Which of 16 crystals that contain bromine has a density of 4.23 g/cm³, within 0.04 g/cm³? To answer this, the density is calculated with PBE in CP2K for one candidate after another. The following table gives the mean atomic mass of every candidate. These values are known beforehand.

```
candidate            mean atomic mass (u)
Na4Br3Cl (Pm-3m)                     45.9
Ca2PbBr6 (P-3m1)                     85.2
Rb2CdSnBr6 (P4/mmm)                  88.1
Rb2BaSrBr6 (P2_1/c)                  87.5
Cs2YAgBr6 (Fm-3m)                    94.2
LiCuBrF (R3m)                        42.3
Cs2SnBr6 (Fm-3m)                     96.0
Sc2PBr2Cl (Pmmm)                     52.7
Cs2Sn4Br5Cl5 (Cm)                    82.3
Cs4Br3Cl (Cmmm)                     100.9
LiBr (rock salt)                     43.4
Sc2PBr (P4/mmm)                      50.2
SrIBr (P4/nmm)                       98.1
Cs2Ge2I3Br3 (Pmmm)                  103.1
LiCuBrCl (R3m)                       46.5
BaPbAsBr (Pmm2)                     124.8
```

Earlier results for crystals that contain bromine show that those with a higher mean atomic mass mostly have a higher density. This guides the choice of candidates.

A first calculation for Sc2PBr2Cl gives a density of 3.54 g/cm³.

Since the value is too low, the next choice is Cs2YAgBr6, with a higher mean atomic mass of 94.2 u. The result is 4.23 g/cm³.

This is the crystal the search was looking for.